Using LDA in the unnamed plane-wave code, we look for the share of Au replaced by Cu at which Au5Sn (R32) has a mean nearest-neighbour distance of 2.8763 Å, give or take 0.0200 Å. The settings we can compute are limited to 0, 40, 60, 80 and 100 %.

To begin with, we calculate at 100 % and get 2.5585 Å. A first run at the outermost setting gave a value that was too low. The only way to go from there is toward the other end, so we tried 80 % next and got 2.5777 Å. The last step went the right way but not far enough, so we go further, to 60 %. That gives 2.5869 Å.

We are getting closer but have not reached the target yet, so we continue to 40 %, which gives 2.6077 Å. The last step helped but did not go far enough, so we move on to 0 %. The result there is 2.8696 Å. With that, the result is within the tolerance and the search is done.